# The mean nearest-neighbour distance as a selection criterion for crystals of space group P3m1 that contain carbon

Which of 11 crystals of space group P3m1 that contain carbon has a mean nearest-neighbour distance of 2.249 Å, within 0.020 Å? The mean nearest-neighbour distance is calculated for one candidate at a time with r2SCAN in the unnamed code.

The table gives the known mean atomic mass of all candidates.

| candidate | mean atomic mass (u) |
|---|---|
| HfTi3Al2C2 | 50.01 |
| HfTiAsC | 78.32 |
| SiC2 | 17.37 |
| Zr2HfC2N | 66.49 |
| Ge9Sn4C3 | 72.78 |
| Zr3Ta2MoC6 | 66.97 |
| Ta2NbSiC4 | 66.37 |
| NbSi2C3 | 30.85 |
| HfMoPC | 79.36 |
| TiTaNb2C4 | 57.83 |
| HfTa3Al2C2 | 99.92 |

Among crystals of space group P3m1 that contain carbon, a higher mean atomic mass has mostly gone together with a larger mean nearest-neighbour distance in earlier results. The search uses this as a guide. The first run is for TiTaNb2C4 and gives 2.105 Å. Since the value is too low, the next crystal should have a higher mean atomic mass. The choice is Ge9Sn4C3, at 72.78 u, and it yields 2.249 Å. The deviation is within the tolerance. The crystal sought has therefore been found after two runs.